### Progress on a search of crystals that contain oxygen by band gap

Using PBE+D3 in Quantum ESPRESSO, we calculate the band gap of 8 crystals that contain oxygen one at a time until we find one at 6.3 eV, within 0.3 eV. We did not relax the structures with the same method. They had been relaxed with LDA before these calculations. The mean atomic mass is already known for each candidate and is listed in the table below.

| candidate | structure | mean atomic mass (u) |
|---|---|---|
| MgGeO3 | R-3 | 29.0 |
| Mg2SiGeO6 | R3 | 24.5 |
| Si2CO6 | C2 | 18.2 |
| Mg3Zn5O8 | Pm | 33.0 |
| MgSiO3 | R-3 | 20.1 |
| InAuO | Cmme | 109.3 |
| InCuO | Cmme | 64.8 |
| ZnO | wurtzite | 40.7 |

For crystals that contain oxygen, previous results suggest that the mean atomic mass and the band gap tend to move in opposite directions: a higher mean atomic mass mostly means a smaller band gap. The search makes use of this.

A first run for InAuO yields 0.0 eV.

Too low. We therefore moved to a lower mean atomic mass and took ZnO, with 40.7 u. It yields 0.9 eV.

The target lies higher, so we went to a crystal with a lower mean atomic mass: Si2CO6, at 18.2 u, which gives 6.5 eV.

With this value inside the tolerance, the search is complete and this crystal is the answer.